The aim is to find, among 12 crystals of four elements, one with a band gap of 3.477 eV within 0.100 eV. Candidates are calculated one at a time with PBEsol in CP2K.

The following table lists the mean atomic mass of each candidate, which is already known.

| candidate | structure | mean atomic mass (u) |
|---|---|---|
| Sr2MgSO6 | Fm-3m | 32.76 |
| NiPtSiGe | Pm | 88.62 |
| La2YScO6 | P4/mmm | 50.77 |
| Ba2TaInO6 | Fm-3m | 66.64 |
| LiAlCd2Se4 | I-42m | 71.83 |
| ZnNi2HgSb4 | P-3m1 | 108.80 |
| Sr2TiIrO6 | I4/m | 51.13 |
| LiGaSiO4 | C2/m | 24.11 |
| SrSnPCl | R3m | 68.19 |
| HfSi2SnO8 | Pmmm | 40.11 |
| Rb2InAgBr6 | Fm-3m | 87.30 |
| Nb3Si4Ge2C5 | Cm | 42.60 |

Within crystals of four elements, earlier data show that crystals with a higher mean atomic mass mostly have a smaller band gap. This is used to direct the search.

Starting with Sr2MgSO6, the result is 1.676 eV.

The value lies below the target. The next candidate has a lower mean atomic mass: LiGaSiO4, at 24.11 u, which gives 3.444 eV.

This matches the target of 3.477 eV within the tolerance, so the search is complete.